# Looking through crystals of three elements for a set shear modulus

The task is to find, among 13 crystals of three elements, one with a shear modulus of 62 GPa, give or take 3 GPa. Each candidate is calculated in turn with SevenNet-l3i5 in SevenNet. Each candidate's mean nearest-neighbour distance is already known from past calculations. The table gathers them in one place.

| candidate | structure | mean nearest-neighbour distance (Å) |
|---|---|---|
| Zr3Hf3O2 | P312 | 2.2553 |
| Ti3GaN2 | P6_3/mmc | 2.2042 |
| SiTeS | I2_12_12_1 | 2.2910 |
| Mo2GeC | P-6m2 | 2.3162 |
| Ni3Pd3Si2 | Pmmm | 2.5400 |
| TaNbS8 | P422 | 2.2575 |
| InCuAu | Cmcm | 2.7371 |
| MgGeAs2 | Pna2_1 | 2.5022 |
| NiPdSn2 | Pmc2_1 | 2.6243 |
| Sc3AlO6 | R3 | 1.9904 |
| FeNiPt2 | P2/m | 2.6564 |
| Co6Si5Ge | Pmm2 | 2.3283 |
| YNbO4 | Cmmm | 2.0512 |

Earlier results for crystals of three elements show a pattern. Those with a larger mean nearest-neighbour distance mostly have a lower shear modulus. That helps steer the search. First up is Ti3GaN2, with a result of 98 GPa. That is too high, so the next candidate should have a larger mean nearest-neighbour distance. The choice is MgGeAs2, whose mean nearest-neighbour distance is 2.5022 Å. It gives 17 GPa. Following a straight line through the last two points leads to a mean nearest-neighbour distance of about 2.3366 Å. Among the remaining crystals, Co6Si5Ge is closest, at 2.3283 Å. It yields 62 GPa. This crystal is the one the search was looking for.